**Shear strain between [100] and [010] and the mean nearest-neighbour distance of CoNi3Si2 (Pmc2_1)**

This section asks one question. What shear strain between [100] and [010] gives CoNi3Si2 (Pmc2_1) a mean nearest-neighbour distance of 2.3048 Å, within 0.0007 Å? Runs with SevenNet-0 in SevenNet settle it. The calculations can be done at 0, +1.5, +3 and +4.5 % only.

We start at +4.5 %. The result is 2.2940 Å.

The search started from an extreme setting. That run gave a value that was too low. All remaining settings therefore lie on one side. The next choice was +3 %, which gave 2.2994 Å.

A linear estimate from the last two runs points to about +1.5 %. We run the closest setting, +1.5 %, and get 2.3048 Å.

This meets the target of 2.3048 Å within the tolerance. The search ends after three runs.